Using PBEsol in VASP 6.6.1, we look for the biaxial strain in the (001) plane that gives PtW3 (Pm-3n) a mean nearest-neighbour distance of 2.558 Å, within 0.003 Å. For this question the available settings are -1, 0, +1 and +2 %, and the answer must be drawn from among them.

A first calculation at -1 % yields 2.551 Å. It helps here to recall that stretching a crystal usually moves its atoms apart. The value obtained so far is too low, so the next run uses +1 %, on the side this indicates, and yields 2.574 Å. The last two runs, joined by a straight line, point to roughly -0.4 %. At 0 %, the nearest available setting, the result is 2.568 Å. The available settings do not allow the target of 2.558 Å to be met within the tolerance. The two neighbouring settings -1 % and 0 % bracket it, and -1 % comes nearer, with 2.551 Å. A straight line between their results meets the target at about -0.6 %.